We look for the strain along [0001] under uniaxial stress that brings the transverse strain of TiSiC2 (R3m) to −0.42 %, allowing a tolerance of 0.04 %. The calculations use PET-OMat-S in UPET. Since calculations could be done at -2, -1, +1 and +2 % only, the question must be answered among these values.

The search opens with a run at −1 %, which gives 0.22 %.

With the value too high, the relevant fact is that a crystal that is stretched in one direction usually shrinks across it. Accordingly the next run uses +2 %, giving −0.41 %. That is close enough to −0.42 %, and the search stops after two runs.